**Films that contain gallium screened by electron affinity**

The question is which of 12 films that contain gallium reaches an electron affinity of 2.46 eV to within 0.06 eV. Candidates are calculated one after another with HSE06@PBE in GPAW 26.7.0. No relaxation was performed at this stage. The structures had already been relaxed with PBEsol. The table below lists the band gap of each candidate, taken from earlier calculations.

\begin{tabular}{lrrr}
\hline
candidate & crystal structure & film & band gap (eV) \\
\hline
LiGaS2(110) & Pna2\_1 & 10.1 Å & 2.982 \\
AlGaSbAs(11-20) & P3m1 & 6.2 Å & 0.936 \\
AlGaO3(0001) & R-3 & 8.8 Å & 5.520 \\
GaIn2AsP2(010) & Imm2 & 6.1 Å & 0.977 \\
GaAgTeSe(010) & Cc & 8.6 Å & 2.084 \\
GaSb(11-20) & wurtzite & 10.8 Å & 1.301 \\
GaAgTe2(110) & I-42d & 8.9 Å & 1.929 \\
Li3AlGa2O6(010) & C2/m & 8.6 Å & 4.354 \\
Al2GaN3(010) & Imm2 & 9.4 Å & 3.531 \\
Al2Ga3As5(010) & Cm & 8.1 Å & 1.705 \\
Ga2InAs2P(100) & Imm2 & 8.1 Å & 1.693 \\
Ga3As2P(100) & Imm2 & 3.9 Å & 2.322 \\
\hline
\end{tabular}

For films that contain gallium, previous results show that the electron affinity is mostly smaller where the band gap is larger. The next candidate is chosen with this in mind.

The first candidate is Li3AlGa2O6(010), and its electron affinity comes out at 2.73 eV. Since the value lies above the target, AlGaO3(0001) is chosen for its larger band gap of 5.520 eV. Its result is 2.44 eV. That identifies the crystal in question, and the search stops here.